We look for an ionisation energy of 3.85 eV, to within 0.10 eV, among 14 films that contain lanthanum, calculating the candidates one by one with r2SCAN in VASP 6.6.1.

From earlier calculations, the band gap of each candidate is already known, and the table below lists these values.

```
candidate,crystal structure,film,band gap (eV)
LaTaSiGeO8(100),I-4m2,6.9 Å,3.370
La3SiI5(010),P-1,8.7 Å,0.678
LaSeF(11-20),P6_3/mmc,4.2 Å,2.325
CaLaAlO4(100),I4mm,9.3 Å,3.169
LaTaO4(010),P2/c,17.0 Å,4.392
LaScAl2O6(100),Imm2,8.0 Å,3.660
LaTi2TaO8(100),I-4m2,10.6 Å,3.134
LaSO(110),Cmce,10.7 Å,2.192
La2SO2(11-20),P-3m1,4.0 Å,3.243
LaAsTe(010),Pnma,8.3 Å,0.904
LaAs(001),rock salt,6.2 Å,0.373
LaClO(101),P4/nmm,14.2 Å,4.503
KLaTiO4(100),P4/nmm,5.7 Å,2.782
LaCuSeO(100),P4/nmm,4.0 Å,1.412
```

Among films that contain lanthanum, a larger band gap has mostly gone together with a higher ionisation energy in earlier results. This helps us decide which candidate to try.

Our first choice is LaClO(101). Its ionisation energy is 6.40 eV. That is too high, so next comes a crystal with a smaller band gap: LaSO(110), whose band gap is 2.192 eV. It gives 3.81 eV. This is the crystal we were looking for, and the search ends here.